Electron affinity of GaSe (P-6m2) as a function of number of layers

We look for the number of layers at which GaSe (P-6m2) has an electron affinity of 4.31 eV, within 0.01 eV. The runs use LDA in SIESTA 5.4.2. Before these calculations, the structures were relaxed with PBE+D3(BJ). The calculations are restricted to the settings 1, 2, 3 and 4 layers.

At 3 layers, the first run yields 4.28 eV. The value lies below the target. With only one run, the direction is unknown, so 1 layer is tried next. It yields 3.96 eV. Since the last step increased the distance to the target, 4 layers is tried next. The result is 4.31 eV. The deviation from the target 4.31 eV is within the tolerance. The search ends here.